## Searching crystals that contain niobium for a target mean nearest-neighbour distance

We look for a crystal with a mean nearest-neighbour distance of 2.78 Å, allowing 0.03 Å, among 11 crystals that contain niobium. One candidate at a time is calculated with RPBE in SIESTA.

For all candidates the mean atomic mass is known beforehand. The table below gives it.

```
candidate	mean atomic mass (u)
NbN (NiAs type)	53.46
TaNbO4 (P2_1/c)	56.31
Nb4Cu3Ir (P4/mmm)	94.31
Cs2TaNbO6 (P4/mmm)	63.57
NbMo7 (C2/m)	95.57
KNbO3 (R3m)	36.00
Ba2LaNbO6 (Fm-3m)	60.25
TaNbAsP (Pmm2)	94.94
NbGaC2 (P6_3mc)	46.66
HfNbCo4Si4 (Cmmm)	61.95
NbP (NiAs type)	61.94
```

Earlier data on crystals that contain niobium show a tendency that helps here. Those with a higher mean atomic mass mostly also have a larger mean nearest-neighbour distance, and the next candidate is chosen accordingly.

The first candidate is NbGaC2, with a mean nearest-neighbour distance of 2.05 Å. Since the result lies below the target, we turn to a crystal with a higher mean atomic mass. This is NbMo7, at 95.57 u, and it gives 2.76 Å. The result for NbMo7, 2.76 Å, meets the target. In total the search needed two runs.